### Finding the share of Al replaced by Cu that gives TiAl (P4/mmm) a chosen density of states near the Fermi level

The question is which share of Al replaced by Cu brings the density of states near the Fermi level of TiAl (P4/mmm) to 0.881 states/eV per atom, within 0.005 states/eV per atom. Calculations with vdW-DF-C09 in SIESTA answer it. All crystal structures come from an earlier relaxation with PBEsol. Runs are possible only at 0, 25, 50, 75 and 100 %.

At 100 %, the first result is 1.111 states/eV per atom. The first setting lay at the edge of the range. The resulting value was too high. The search could only continue in one direction. It continued with 75 %. The value there is 1.101 states/eV per atom. The value improved but still misses the target. The search moves on to 50 % and gets 1.057 states/eV per atom.

The last step helped but fell short. At 25 %, further along, the result is 0.895 states/eV per atom. The result moved toward the target but did not reach it. A further step, to 0 %, gives 0.870 states/eV per atom. No available setting hits 0.881 states/eV per atom within the tolerance. The target lies between the results for 0 % and 25 %. The closest is 0 %, with 0.870 states/eV per atom. Interpolating linearly between 0 % and 25 % gives about 11 %.